Goal: a uniaxial stress of 0.440 GPa for CdPbSeS (P3m1), within 0.050 GPa, set by strain along [11-20] under uniaxial stress. All runs are PBEsol calculations in SIESTA 5.4.2. Calculations can be set up at -1, -0.5, +0.5 and +1 % and at no other settings.

At −0.5 %, the result is −0.293 GPa. The value is too low. Since more stretching needs more tensile stress, the next run uses +1 %, which gives 0.540 GPa. The target lies between the results at −0.5 % and +1 %. The next run, at +0.5 %, gives 0.281 GPa. Look at +0.5 % and +1 %. No other setting lies between them. The target of 0.440 GPa falls between their results. But both results miss the tolerance. So the search ends with +1 % as the closest, at 0.540 GPa. Drawing a straight line between the two results gives about +0.81 %.